### The volume per atom of GaBAs2 (R3m) as a function of the strain along [0001] under uniaxial stress

Our aim is a volume per atom of 18.00 Å³ for GaBAs2 (R3m), within 0.02 Å³, by choosing the strain along [0001] under uniaxial stress. We find the right setting through PBEsol calculations done with GPAW. Keep in mind that runs are possible at -1.5, 0, +1.5 and +3 % and at no other settings.

We begin at +1.5 %, which gives 18.33 Å³. We know that stretching a crystal usually gives it more volume. With the current value too high, this points to 0 % as the next setting, and the run there gives 18.16 Å³. If we draw a straight line through the last two results, it meets the target near -1.4 %. We therefore run at -1.5 %, the closest available setting, and obtain 18.01 Å³. This is within the tolerance, so the search ends here.